# Crystals that contain silicon: screening by effective hole mass

For 10 crystals that contain silicon, the effective hole mass is not yet known. The crystal that reaches 0.72 mₑ, within 0.07 mₑ, is located by calculating the candidates successively with GLLB-SC in GPAW 26.7.0. Before these calculations, the structures were relaxed with a different method, r2SCAN.

The minimum direct gap of each candidate, known from earlier calculations, is listed in the table below.

```json
[
  {"candidate": "Mg2SiGeN4", "structure": "Pc", "minimum direct gap (eV)": 5.915},
  {"candidate": "SiGe", "structure": "wurtzite", "minimum direct gap (eV)": 0.906},
  {"candidate": "TaAlSiGeO8", "structure": "I-4m2", "minimum direct gap (eV)": 6.629},
  {"candidate": "HfSiO4", "structure": "P-42_1m", "minimum direct gap (eV)": 6.116},
  {"candidate": "ZnSiN2", "structure": "R-3m", "minimum direct gap (eV)": 4.478},
  {"candidate": "SiGe2", "structure": "I-4m2", "minimum direct gap (eV)": 0.862},
  {"candidate": "Si3GeO8", "structure": "Pmmm", "minimum direct gap (eV)": 6.603},
  {"candidate": "SiC", "structure": "zinc blende", "minimum direct gap (eV)": 5.610},
  {"candidate": "SiS2", "structure": "P6_222", "minimum direct gap (eV)": 3.634},
  {"candidate": "Si9Ge", "structure": "I-4", "minimum direct gap (eV)": 1.691}
]
```

Earlier results for crystals that contain silicon show that those with a larger minimum direct gap mostly have a larger effective hole mass. This guides the choice of candidates.

The first calculation concerns TaAlSiGeO8, and the result is 1.62 mₑ. A smaller minimum direct gap is called for, as the last value was too high. For ZnSiN2, with a minimum direct gap of 4.478 eV, the calculation gives 0.67 mₑ. Since this result is within the tolerance, the crystal in question is the one looked for.